We look for the pressure that brings the mean nearest-neighbour distance of Ti2MoN3 (Immm) to 2.0747 Å, within 0.0010 Å, using LDA calculations in SIESTA. Runs are possible only at the following settings: 0, 3, 6 and 12 GPa.

The first run, at 0 GPa, gives 2.0803 Å. So far the value is too high, and pressure usually brings the atoms closer together. Hence the next run uses 6 GPa. Result: 2.0685 Å. A linear estimate from the last two runs gives about 2.8 GPa. The next run uses the nearest setting, 3 GPa, and gives 2.0745 Å. This lies within the tolerance of the target, so no further run is needed. Total: three runs.